Which of 9 crystals of three elements has an elastic constant C33 of 84.9 GPa, within 10.0 GPa? To find out, the elastic constant C33 was calculated for one candidate after another with PBEsol in VASP 6.6.1.

The following table shows the mean nearest-neighbour distance of each candidate, which was obtained in earlier calculations.

```
candidate,mean nearest-neighbour distance (Å)
TiNbAl2 (I-4m2),2.722
Si3GeC4 (P3m1),1.898
MgZn5O6 (R3),1.971
ZnSnSb2 (I-42d),2.676
CsScSe2 (R-3m),2.919
BaTiTe3 (P3m1),2.930
Zr2GaC (P6_3/mmc),2.452
Ga2InSb3 (P3m1),2.674
HfTaSi2 (P4/mmm),2.593
```

In earlier results for crystals of three elements, the mean nearest-neighbour distance and the elastic constant C33 mostly move in opposite directions, with a larger mean nearest-neighbour distance going with a lower elastic constant C33, and this guided the choice. The search started with ZnSnSb2, giving an elastic constant C33 of 69.5 GPa. Since the result is too low, I moved to Ga2InSb3, whose mean nearest-neighbour distance is smaller at 2.674 Å, and this gives 86.9 GPa. The result is within the tolerance of the target, which means this is the crystal being looked for. The search took two runs.